Finding the biaxial strain in the (10-10) plane that gives ZnS (P6_3mc) a chosen volume per atom

Goal of this search: a volume per atom of 18.9 Å³ for ZnS (P6_3mc), with a tolerance of 0.1 Å³. The setting varied is biaxial strain in the (10-10) plane. Calculations use PBEsol in VASP 6.6.1. We may pick from -1.6, -0.8, 0, +0.8 and +1.6 %. No other setting can be run.

The first run, at 0 %, gives 19.2 Å³. Our value is too high. Because stretching a crystal usually gives it more volume, the search moves toward -0.8 %. That run gives 19.1 Å³. By a straight line through the last two points, the target lies at about -2.40 %. The run at -1.6 %, the nearest setting, gives 18.9 Å³. That is close enough to 18.9 Å³. The search stops after three runs.